At which biaxial strain in the (001) plane does the density of Li2FeTe2 (P-4m2) come to 4.191 g/cm³, within 0.004 g/cm³? This was determined from PBE calculations in Quantum ESPRESSO. It should be kept in mind that calculations are possible at -1, -0.5, 0, +0.5 and +1 % and at no other settings.

A first calculation was made at 0 %, giving 4.168 g/cm³. The value so far is too low. Since stretching a crystal usually lowers its density, the next run uses -0.5 %, which gives 4.190 g/cm³. That lies within the tolerance, and no further runs were needed.